**Screening crystals of two elements for a wanted value of density**

I want to find, among 12 crystals of two elements, one with a density of 5.85 g/cm³ within 0.20 g/cm³. Each candidate is calculated separately with PBEsol in VASP 6.6.1.

The mean atomic mass of each candidate is already known and listed below.

```
candidate	structure	mean atomic mass (u)
MoSb	NiAs type	109
BaSi2	CdI2 type	64
NbTe	CsCl type	110
SnO2	P4_2/nmc	50
TlBi2	P6/mmm	207
TiH	rock salt	24
BaO	NiAs type	77
Al3Ag	Cu3Au type	47
YbB6	Pm-3m	34
MoTe2	fluorite	117
As2Se	Ima2	76
In3Sb	Fm-3m	117
```

I choose using a trend from earlier results for crystals of two elements: where the mean atomic mass is higher, the density is mostly higher as well.

First I calculate SnO2: 7.32 g/cm³.

The value is too high, so the next candidate is TiH, with a lower mean atomic mass of 24 u. It yields 4.57 g/cm³.

A straight line through the last two results puts the target at a mean atomic mass of about 36 u. Of the crystals left, YbB6 comes nearest (34 u), and it gives 5.75 g/cm³.

With this I have found the crystal for the target of 5.85 g/cm³ after three runs.